## A crystal with a chosen minimum optical phonon frequency among crystals of space group Cm

You wanted to know which of the 13 crystals of space group Cm has a minimum optical phonon frequency of 171 cm⁻¹, within 5 cm⁻¹. Since the minimum optical phonon frequency has to be calculated for one candidate at a time, I ran them one after another with PET-OMAD-S in UPET 0.3.1.

The table below lists the mean atomic mass of each candidate, which was already known.

```
candidate   mean atomic mass (u)
Si6Ge5Sn                      54
MgAl4SnN6                     28
SiGe3Sn2                      81
SiGeSnN4                      39
Ta2NbMoC4                     75
Nb3AsP2                       69
WSiSn                        110
Al2GaPN2                      30
Sn4Te2SeS5                    81
Ti7TaSiC3                     48
MgZrAl4N6                     26
Ge3SnSe4                      82
AlGa6As5N2                    61
```

Earlier results for crystals of space group Cm show that those with a higher mean atomic mass mostly have a lower minimum optical phonon frequency, and I used this to guide the choice.

For MgZrAl4N6, the first one I calculated, the result was 196 cm⁻¹. That is too high, so next I took a crystal with a higher mean atomic mass: SiGeSnN4, whose mean atomic mass is 39 u. It gave 108 cm⁻¹. A straight line through the last two results puts the target at a mean atomic mass of about 30 u. Of the crystals left, Al2GaPN2 comes nearest, at 30 u, and it gave 164 cm⁻¹. The last two results, joined by a straight line, point to a mean atomic mass of about 29 u. Among the remaining crystals MgAl4SnN6 is closest, with 28 u, and it gave 169 cm⁻¹. That makes this crystal the one being looked for, and the search stops here.